## Searching films with (001) faces for a chosen ionisation energy

The task is to find which of 15 films with (001) faces comes to an ionisation energy of 7.71 eV, allowing 0.20 eV. The candidates are calculated with PBEsol in ABINIT, one at a time.

The table below lists the band gap of each candidate, taken from earlier calculations.

<table>
<tr><th>candidate</th><th>crystal structure</th><th>film</th><th>band gap (eV)</th></tr>
<tr><td>BaO(001)</td><td>rock salt</td><td>16.8 Å</td><td>2.00</td></tr>
<tr><td>BaTiAg2Se4(001)</td><td>I222</td><td>8.4 Å</td><td>1.10</td></tr>
<tr><td>KI(001)</td><td>–</td><td>8 Å, K at the surface</td><td>3.76</td></tr>
<tr><td>ScInN2(001)</td><td>I4_1/amd</td><td>6.8 Å</td><td>0.17</td></tr>
<tr><td>SrCa2O3(001)</td><td>–</td><td>14 Å, Sr at the surface</td><td>1.97</td></tr>
<tr><td>TlI(001)</td><td>–</td><td>8 Å, Tl at the surface</td><td>2.99</td></tr>
<tr><td>Si(001)</td><td>diamond</td><td>9.5 Å, H-capped</td><td>1.18</td></tr>
<tr><td>LiI(001)</td><td>rock salt</td><td>5.9 Å</td><td>4.24</td></tr>
<tr><td>Sc4InN5(001)</td><td>I4/m</td><td>4.5 Å</td><td>1.42</td></tr>
<tr><td>Ti3Se2O4(001)</td><td>–</td><td>7 Å, Se at the surface</td><td>0.63</td></tr>
<tr><td>SiGeO4(001)</td><td>P2_1</td><td>14.1 Å</td><td>2.90</td></tr>
<tr><td>HfO2(001)</td><td>P2_1/c</td><td>5.2 Å</td><td>4.30</td></tr>
<tr><td>LiAlO2(001)</td><td>P4_12_12</td><td>4.7 Å</td><td>3.50</td></tr>
<tr><td>LiF(001)</td><td>rock salt</td><td>4.0 Å</td><td>6.92</td></tr>
<tr><td>AlN(001)</td><td>rock salt</td><td>4.0 Å</td><td>3.04</td></tr>
</table>

Earlier results for films with (001) faces show that those with a larger band gap mostly also have a higher ionisation energy. This was used to guide the choice of candidates.

For the first candidate, Si(001), the calculated ionisation energy is 5.06 eV. The value is too low. The next choice is therefore LiI(001), which has a larger band gap of 4.24 eV, and its result is 6.12 eV. Since the result is below the target, a crystal with a larger band gap is chosen next. This is LiF(001), whose band gap is 6.92 eV, and it gives 7.72 eV. This matches the target of 7.71 eV within the tolerance, so the search among the crystals ends here.